At what biaxial strain in the (0001) plane does NiAs (NiAs type) reach a maximum zone-centre phonon frequency without LO shift of 252.51 cm⁻¹, to within 2.00 cm⁻¹? Calculations with PBE in CP2K can settle this. For this one, runs can be done at -3, -2, -1 and 0 % and nowhere in between.

Starting at 0 %, the run gives 283.17 cm⁻¹. Too high on the first try, and that try was already at one end of the range. So the remaining candidates all lie on one side, and the next run uses -2 %, giving 264.81 cm⁻¹. Fitting a straight line to the last two runs suggests -3.3 %. The closest setting on offer is -3 %, and the result is 253.17 cm⁻¹. That meets the target within the tolerance, and the search ends here.